Calculations with PBEsol in ABINIT seek the pressure at which the band gap of Rb3SbBr6 (Fm-3m) equals 2.55 eV, within 0.01 eV. The possible settings are 0, 1.5, 3 and 6 GPa. Values between them were not calculated.

At 0 GPa, the first result is 2.77 eV. A result that is too high at an extreme setting leaves settings on one side only. The search therefore continued with 1.5 GPa. This run gave 2.71 eV. By a linear estimate, the target lies at about 5.5 GPa. The run is made at 6 GPa, the nearest possible setting. It yields 2.54 eV. The result lies within the tolerance. No further runs were needed.